Among 11 crystals of space group C2/m, the search is for a crystal with a longitudinal speed of sound of 3.0 km/s, allowing 0.2 km/s. Each candidate's longitudinal speed of sound is computed in turn with PBEsol in the unnamed code. The table below lists the candidates together with their volume per atom, as obtained in earlier calculations.

| candidate | volume per atom (Å³) |
|---|---|
| Zr6C5 | 13.946 |
| Ru3OsP8 | 14.355 |
| GdGa3O6 | 12.481 |
| Al2CuRh | 13.485 |
| YAlN2 | 12.100 |
| Al2GaInCu4O8 | 11.072 |
| Ba2Sn3O8 | 16.082 |
| Ba2SrCaAg4Bi4 | 29.443 |
| Li3Ag5O4 | 14.320 |
| Al2NiS4 | 15.932 |
| CdPbS2 | 22.660 |

In crystals of space group C2/m, as earlier calculations show, a larger volume per atom mostly coincides with a lower longitudinal speed of sound. The search takes this tendency as its guide. The search starts with YAlN2, which gives 7.4 km/s. With the value above the target, CdPbS2 is chosen for its larger volume per atom of 22.660 Å³. Its result is 3.9 km/s. Since the value is too high, the next candidate should have a larger volume per atom. Ba2SrCaAg4Bi4, with 29.443 Å³, gives 3.1 km/s. The result identifies this crystal as the one sought, which concludes the search.